Which biaxial strain in the (0001) plane brings the mean nearest-neighbour distance of Au5Sb (R32) to 2.8778 Å, within 0.0020 Å? Calculations with PBEsol, done in GPAW, settle this. The available settings are -1.6, -0.8, +0.8 and +1.6 %. No other setting can be run.

The search starts at −0.8 %. The result is 2.9151 Å.

The value so far is too high. A second run follows at −1.6 %, to see which way to go. Result: 2.9172 Å.

The direction was wrong. The next run is at +1.6 %. Result: 2.8778 Å.

This is within the tolerance. The search ends.